The density of ScFe2 (P6_3/mmc) was to be brought to 5.99 g/cm³, within 0.01 g/cm³, by choosing the biaxial strain in the (0001) plane. Each run used PET-OMat-S in UPET. Runs were possible only at -1, 0, +1 and +2 %.

The search started at 0 %, which gave 6.16 g/cm³.

The last value came out too high. As stretching a crystal usually lowers its density, the appropriate side was clear, and +1 % produced 6.07 g/cm³.

A linear estimate from the last two runs put the target near +1.9 %. The run at +2 %, the closest setting available, gave 5.99 g/cm³.

That met the target of 5.99 g/cm³ within the tolerance, which closed the search.